### Finding the biaxial strain in the (110) plane that gives SnO2 (rutile) a target band gap

This section determines the biaxial strain in the (110) plane for which SnO2 (rutile) attains a band gap of 0.48 eV, to within 0.05 eV, using PBEsol calculations in Quantum ESPRESSO. For this question, the available settings are 0, +1.2, +2.4 and +3.6 %. Runs at any setting in between cannot be made.

As a starting point, a run at 0 % yields 0.84 eV.

The search began at one of the two extreme settings, and the value obtained there was too high. This leaves only the settings on a single side as options, and +1.2 % was run next. It gave 0.61 eV.

A linear estimate from the last two points puts the target at roughly +1.9 %. The next run is therefore made at +2.4 %, the nearest available setting, and gives 0.38 eV.

Between the neighbouring settings +1.2 % and +2.4 %, the result passes through the target of 0.48 eV, but neither setting itself lies within the tolerance. A straight line between their results suggests the target would be reached at about +1.9 %. The closest actual result is that of +2.4 %, namely 0.38 eV.